**Identifying, among crystals that contain oxygen, a crystal of given mean nearest-neighbour distance**

The task is to find which of 15 crystals that contain oxygen has a mean nearest-neighbour distance of 2.010 Å, within 0.020 Å. The mean nearest-neighbour distance is calculated for one candidate at a time with PET-OMAD-S+D3(BJ) in UPET.

The table below gives the known mean atomic mass of every candidate.

| candidate | structure | mean atomic mass (u) |
|---|---|---|
| SnO2 | Pbca | 50.2 |
| Zn3CdO4 | P3m1 | 46.6 |
| GeSnO4 | I-4m2 | 42.6 |
| Zr2HfTiO8 | Cmm2 | 44.7 |
| SrCaTiSnO6 | Pmmm | 39.0 |
| InCuO2 | P6_3/mmc | 52.6 |
| BaCaHfTiO6 | I-4 | 50.0 |
| Si3GeO8 | P312 | 23.7 |
| InP3O9 | Cc | 27.1 |
| SiO2 | Pccn | 20.0 |
| Ca2ZrTiO6 | P4/mmm | 31.5 |
| MgZnO2 | P6_3mc | 30.4 |
| Zr2HfGeO8 | P-4m2 | 46.8 |
| ZrSi3O8 | P-4m2 | 25.3 |
| Ba4ZrTiSn2O12 | I4/mmm | 55.9 |

For crystals that contain oxygen, earlier results indicate that the mean nearest-neighbour distance is mostly larger where the mean atomic mass is higher. This trend is used to select the next candidate.

The first candidate is ZrSi3O8, with a calculated mean nearest-neighbour distance of 1.642 Å. With the value too low, the next choice is Zr2HfGeO8, whose mean atomic mass of 46.8 u is higher. The calculation gives 1.998 Å. The value is within the tolerance of the target, so this is the crystal that was looked for, and two runs were needed.